# Finding the strain along [001] under uniaxial stress that gives AuSn4 (Ccce) a target volume per atom

At which strain along [001] under uniaxial stress does the volume per atom of AuSn4 (Ccce) reach 24.12 Å³, within 0.02 Å³? Answered by LDA calculations in VASP. The settings are limited to -1.2, 0, +1.2 and +2.4 %.

The first setting, 0 %, gives 24.25 Å³. The value is too high. Since stretching a crystal usually gives it more volume, the next setting is -1.2 %, which gives 24.12 Å³. This lies within tolerance. No further runs are needed.